# Setting the volume per atom of Pt (fcc) by way of the share of Pt replaced by Au

At which share of Pt replaced by Au does the volume per atom of Pt (fcc) reach 15.7 Å³, within 0.1 Å³? Calculations with SevenNet-l3i5 in SevenNet should answer this. Calculations can be done at 0, 12.5, 50, 75 and 100 % and at no other setting.

The first run, at 100 %, gives 18.1 Å³.

Too high on the first run, at the edge of the range. Only one direction is left to search. With 50 %, the result is 16.7 Å³.

The linear estimate from the last two runs is about 14 %. The closest available setting is 12.5 %, and it gives 16.0 Å³.

That was the right way, though not far enough. A run further on, at 0 %, gives 15.7 Å³.

That matches 15.7 Å³ within the tolerance, so no more runs are needed.